Which of 9 crystals that contain copper has a net spin moment per atom of 0.460 μB, to within 0.020 μB? To answer this, the net spin moment per atom is calculated for one candidate at a time, with WC in Quantum ESPRESSO. The crystal structures had been relaxed beforehand with another method, PBE. The following table shows the density of states near the Fermi level of the candidates, as found in earlier calculations.

```
candidate   structure  DOS within 0.2 eV of the Fermi level (states/eV per atom)
TiAlNiCu         P4mm                                                       0.84
CoCuAg2         P-6m2                                                       0.79
CoCu          WC type                                                       1.02
Ni2CuO3         P-3m1                                                       0.49
Co2NiCu3       P4/mmm                                                       1.10
Co2Cu4PdPt       P4mm                                                       0.75
Cr6CoCu         P-6m2                                                       1.51
Ti6CoCu         P-6m2                                                       1.38
V6CoCu          P-6m2                                                       1.53
```

The choice is guided by earlier results for crystals that contain copper, in which those with a higher density of states near the Fermi level mostly have a smaller net spin moment per atom.

We start with TiAlNiCu. Its net spin moment per atom is 0.131 μB.

Since the value falls short of the target, the next candidate should have a lower density of states near the Fermi level. This is Ni2CuO3, at 0.49 states/eV per atom, which yields 0.485 μB.

Since the value exceeds the target, the next candidate should have a higher density of states near the Fermi level. This is Co2Cu4PdPt, at 0.75 states/eV per atom, which yields 0.504 μB.

Here the rule of thumb fails, as Co2Cu4PdPt is further from the target. Since density of states near the Fermi level is not all that counts, we proceed with the search. As the result lies above the target, the next choice is CoCuAg2, with a higher density of states near the Fermi level of 0.79 states/eV per atom. It gives 0.452 μB.

Since this agrees with 0.460 μB, the crystal sought has been found, after four runs.